### Si2GeO6 (C2): adjusting biaxial strain in the (001) plane to obtain a required band gap

The aim is to find the biaxial strain in the (001) plane at which Si2GeO6 (C2) attains a band gap of 4.520 eV (tolerance 0.007 eV). Calculations with PBE in VASP are used to answer this. All calculations start from geometries previously relaxed with PBEsol. The admissible settings are limited to 0, +1.2, +2.4 and +3.6 %.

The run at 0 % returns 4.563 eV. An extreme setting was used for the first run, and the resulting value exceeded the target. The remaining settings all lie on one side of it. Of these, +2.4 % came next and gave 4.479 eV. From the last two runs, a linear estimate puts the target at approximately +1.2 %. The nearest setting that can be used is +1.2 %, which gives 4.523 eV. The value is sufficiently close to the target of 4.520 eV, and the search is complete after three runs.